Selecting from crystals that contain phosphorus by Fermi velocity

The question is which of 10 crystals that contain phosphorus has a Fermi velocity of 6.0 ×10⁵ m/s. A tolerance of 0.2 ×10⁵ m/s is allowed. Each candidate is calculated one at a time with PBE in VASP. The mean nearest-neighbour distances below are taken from earlier calculations, one per candidate.

```
candidate  structure  mean nearest-neighbour distance (Å)
MgSiP2          P3m1                               2.2874
TaNbP2          R-3m                               2.5302
Mo2SiP         P-6m2                               2.4676
CoNiPCl         P3m1                               2.2152
MgCuPBr         Pmm2                               2.3931
AlP2          P6/mmm                               2.5328
ZnSiSbP         Pmm2                               2.4187
TaWPC           P3m1                               2.1861
InP          WC type                               2.8106
GaP        rock salt                               2.5812
```

We limit the rule to crystals that contain phosphorus. For these, earlier results show that a larger mean nearest-neighbour distance mostly means a higher Fermi velocity. The next candidate is chosen accordingly. The first calculation is for GaP. It yields 8.0 ×10⁵ m/s. The result lies above the target. So we move to a smaller mean nearest-neighbour distance. Mo2SiP, with 2.4676 Å, gives 4.3 ×10⁵ m/s. The linear estimate from the last two results is a mean nearest-neighbour distance of about 2.5198 Å. The closest remaining candidate is TaNbP2, with 2.5302 Å. Its result is 6.1 ×10⁵ m/s. This crystal fits. The search is complete after three runs.